**Solution: tuning the volume per atom of Ge (diamond) through the uniaxial strain along x**

Question: for which uniaxial strain along x is the volume per atom of Ge (diamond) equal to 23.95 Å³, within 0.03 Å³? I settle it with calculations at the PBE level in the unnamed code. For the calculations, I am limited to -0.9, 0, +0.3, +1.08 and +1.66 %.

My first calculation is at 0 %, and the result is 23.90 Å³. So far the value is too low. From physics, stretching a crystal usually gives it more volume. I therefore continue with +1.08 %, and the result is 24.16 Å³. I draw a straight line through the last two results. It meets the target near +0.21 %, so I run at +0.3 %, the closest setting, and get 23.97 Å³. With this I have met the target of 23.95 Å³ after three runs.

Here is the full list of runs, kept in the order I ran them.

```
strain (%)  volume per atom (Å³)
0                          23.90
1.08                       24.16
0.3                        23.97
```